## A target in-plane stress for Si5GeN8 (Pm) and the biaxial strain in the (001) plane that yields it

At which biaxial strain in the (001) plane does the in-plane stress of Si5GeN8 (Pm) reach -5.84 GPa, within 0.70 GPa? We answer this with calculations using PET-OMat-S in UPET 0.3.1. The runs are limited to -1.6, -0.8, +0.8 and +1.6 %.

A first run at -1.6 % gives -7.15 GPa. So far the result is too low. Since more stretching needs more tensile stress, we move to -0.8 %. The result is -3.50 GPa. The target, -5.84 GPa, falls between the results for -1.6 % and -0.8 %. No setting lies between these two. Neither result is close enough. The best available is -1.6 %, which gives -7.15 GPa. Linear interpolation puts the target at about -1.31 %.